At which share of S replaced by P does the density of LaS (rock salt) come to 5.271 g/cm³, within 0.030 g/cm³? I tried to answer this with PBEsol calculations in VASP. I could only run the calculations at 0, 25, 50, 75 and 100 %, so the answer has to come from those settings.

The first calculation, at 75 %, comes out at 5.412 g/cm³.

Since the value is too high and one run cannot show the direction, I added a run at 50 %. It gives 5.537 g/cm³.

Since that went the wrong way, I switched to 100 % on the other side, which gives 5.286 g/cm³.

That result lies within the tolerance, so three runs were all it took.